Among 12 films with (100) faces, the one with a surface energy of 0.499 J/m², within 0.030 J/m², is sought. Candidates are calculated one after another with r2SCAN+D4, using the unnamed code.

The table below lists the mean nearest-neighbour distance of each candidate as obtained in earlier calculations.

```
candidate	crystal structure	film	mean nearest-neighbour distance (Å)
Ga5AsP3N(100)	Imm2	5.6 Å	2.2237
ThSiO4(100)	I4_1/amd	10.7 Å	1.7441
Ga2AgAsSe2(100)	I-4m2	8.0 Å	2.4256
Ba2Sr2P2O(100)	I4/mmm	9.6 Å	2.7730
SrCu2O3(100)	Pmmn	8.0 Å	1.9773
MgCdHg3S5(100)	Imm2	8.3 Å	2.4621
KAuS(100)	Cmcm	15.7 Å	2.6061
LaInO(100)	P4/nmm	6.1 Å	2.5373
Zn2GaNO2(100)	Cmc2_1	14.4 Å	1.9081
Sr2As(100)	I4/mmm	11.9 Å	3.1813
KAg2AsO4(100)	I-42m	14.7 Å	1.9694
In2CuAsSe2(100)	I-4m2	8.4 Å	2.4989
```

The choice was guided by a trend found in earlier results for films with (100) faces: where the mean nearest-neighbour distance is larger, the surface energy is mostly lower.

LaInO(100) is calculated first and gives 0.839 J/m². This result is too high, so a crystal with a larger mean nearest-neighbour distance is taken next: Sr2As(100), with 3.1813 Å. It gives 0.528 J/m². Its value lies within the tolerance, and it is thus the crystal sought.